At what share of Sr replaced by Ba does SrHg (CsCl type) reach a density of states near the Fermi level of 0.707 states/eV per atom, within 0.005 states/eV per atom? Calculations with PBEsol in VASP can answer that, as follows. The set of settings is fixed at 0, 33.3, 66.7 and 100 %, and runs outside that set are not possible.

Starting at 100 %, the calculation gives 0.750 states/eV per atom. At an end of the range, the first value was too high. There is nothing further out to try, so the search steps inward to 66.7 %, where the value is 0.704 states/eV per atom. That counts as a match for the target, and the search is finished after two runs.